Using PET-OMat-S in UPET 0.3.1, we compute the Young's modulus of 12 crystals of space group P3m1 one by one until a candidate reaches 165.51 GPa within 9.00 GPa.

Earlier calculations give the following values of mean nearest-neighbour distance for the candidates.

\begin{tabular}{lr}
\hline
candidate & mean nearest-neighbour distance (Å) \\
\hline
NiPd & 2.556 \\
Mo3GeSnC3 & 2.093 \\
NbWSi2C4 & 1.948 \\
Ga3P2N & 2.179 \\
Zr2HfTaNb2N6 & 2.229 \\
Li18Ga5Si3 & 2.565 \\
Si2Ge3Sn3 & 2.559 \\
Li3Au5 & 2.736 \\
Ta3Mo3Si2C4 & 2.247 \\
CuAuSn2 & 2.690 \\
ZnCuS2 & 2.298 \\
GaB5As3P3 & 2.054 \\
\hline
\end{tabular}

The choice of candidates follows a trend seen in earlier results for crystals of space group P3m1. In these, a larger mean nearest-neighbour distance usually comes with a lower Young's modulus. For Mo3GeSnC3, the first candidate, the calculation gives 77.41 GPa. The result lies below the target, which points to NbWSi2C4 with its smaller mean nearest-neighbour distance of 1.948 Å. It yields 219.45 GPa. From a straight line through the two most recent results, the target corresponds to a mean nearest-neighbour distance of about 2.003 Å. The closest remaining crystal is GaB5As3P3 (2.054 Å), with a result of 212.04 GPa. After three runs, we close the search without a suitable crystal. To meet the target of 165.51 GPa, the crystal needs a mean nearest-neighbour distance between 2.054 Å and 2.093 Å according to the data and the search rule. No remaining candidate falls in this interval, and GaB5As3P3 comes closest at 212.04 GPa.